To find at which biaxial strain in the (0001) plane the lattice thermal conductivity at 300 K of CdSe (wurtzite) comes to 6.2 W/(m K), within 0.1 W/(m K), we ran calculations with PBEsol in Quantum ESPRESSO 7.5. The available settings are limited to -3, -2, -1 and 0 %, and no runs are possible between or beyond them.

At -1 %, the first calculation gives 6.8 W/(m K). The value is too high, and a single run does not indicate the direction. A second run at 0 % therefore follows, and it gives 7.3 W/(m K). From the last two runs, a linear estimate places the target near -2.2 %. The run at -2 %, the nearest available setting, gives 6.2 W/(m K). That is within the accepted range of the target, so the search finishes here.